The aim was to find the strain along [110] under uniaxial stress at which the transverse strain of MnIr (P4/mmm) came to -0.82 %, within 0.09 %. The runs used LDA in VASP. Only a fixed set of settings was available for the simulations: -3, -1.5, +1.5 and +3 %.

The search began at -1.5 %, which gave 0.49 %.

With the current value too high, the search drew on a basic fact: a crystal that is stretched in one direction usually shrinks across it. Following it, the next run was made at +1.5 % and gave -0.46 %.

Drawing a straight line through the two latest results suggested about +2.6 %. The nearest setting, +3 %, gave -0.87 %.

That was close enough to -0.82 %, and the search ended after three runs.

For reference, the runs appear below in the sequence in which they were performed.

```
strain (%),transverse strain (%)
-1.5,0.49
1.5,-0.46
3,-0.87
```